Determination of the shear strain between [1-100] and [11-20] at which CoNi3Si8 (R-3m) attains a specified mean nearest-neighbour distance

Calculations with PBE in VASP 6.6.1 are used to establish the shear strain between [1-100] and [11-20] that gives CoNi3Si8 (R-3m) a mean nearest-neighbour distance of 2.3163 Å, to within 0.0005 Å. Only the settings 0, +1.12, +2.25 and +3.38 % can be used for runs.

The first run, at 0 %, gives 2.3216 Å. The first run was made at an extreme of the available settings, and the value obtained was too high. Only the settings on one side therefore remain, and +2.25 % is taken next. It gives 2.3160 Å. The tolerance is met, and no further runs are needed. In all, two runs were made.